The strain along [001] under uniaxial stress is adjusted until the band gap of Ge2SiN4 (P2_1/m) lies within 0.01 eV of 2.49 eV. Each run uses PBE as implemented in Quantum ESPRESSO 7.5. The calculations are available only at the following settings: 0, +1, +2 and +3 %.

The initial setting is 0 %. It gives 2.67 eV. The first run was made at an extreme setting. Its result was too high. This left only the settings on one side as candidates. The next choice was +1 %, which gave 2.63 eV. The change was in the right direction but insufficient. The search continues at +2 %, which yields 2.57 eV. A linear estimate from the last two results points to about +3.3 %. The run at +3 %, the closest available setting, gives 2.49 eV. With this result, the target of 2.49 eV is met within the tolerance. The search is complete.